This record addresses the following question: at which biaxial strain in the (0001) plane does the band gap of MgCdSn2O6 (R3) reach 1.494 eV, within 0.020 eV? The answer is determined by calculations with PBE in VASP. Calculations are available only at the following settings: -2, -1, 0, +1 and +2 %.

The run at 0 %, the first of the series, gives 1.596 eV. This is above the target. Since one run does not show which direction to take, a second run is made at +1 %, giving 1.484 eV. This is within the tolerance, and the search ends here.